### Searching among crystals of three elements for a chosen mean nearest-neighbour distance

The question is which of 10 crystals of three elements has a mean nearest-neighbour distance of 2.62 Å, to within 0.03 Å. Candidates are calculated one after the other with SevenNet-0 in SevenNet 0.13.0.

The mean atomic mass is already known for every candidate. The table below lists it.

| candidate | structure | mean atomic mass (u) |
|---|---|---|
| Ca3GeO | Pm-3m | 42 |
| TaBrO2 | P4/mmm | 73 |
| HfAl4C4 | P-3m1 | 37 |
| TiVO4 | Pmc2_1 | 27 |
| Ti4WC5 | R-3m | 44 |
| In2Ni3Bi2 | C2/m | 118 |
| Zr3HfC4 | Pm-3m | 63 |
| Cd2TeSe | Pmn2_1 | 108 |
| InCu2Sb | P-6m2 | 91 |
| Zr3Nb3Hg2 | R32 | 119 |

In crystals of three elements, the mean nearest-neighbour distance has mostly increased with the mean atomic mass in earlier results. The search relies on this tendency when choosing candidates.

For the first candidate, TaBrO2, the mean nearest-neighbour distance is 2.11 Å. The result is below the target. Moving to a higher mean atomic mass leads to Zr3Nb3Hg2, whose mean atomic mass is 119 u. The calculation gives 2.81 Å. A linear estimate from the last two results places the target near a mean atomic mass of 107 u. The closest remaining candidate is Cd2TeSe, at 108 u. Its result is 2.74 Å. A straight line through the last two results puts the target at a mean atomic mass of about 89 u. Of the remaining candidates, InCu2Sb comes nearest, with 91 u. It gives 2.63 Å. This crystal meets the target of 2.62 Å within the tolerance. Four runs were needed in total.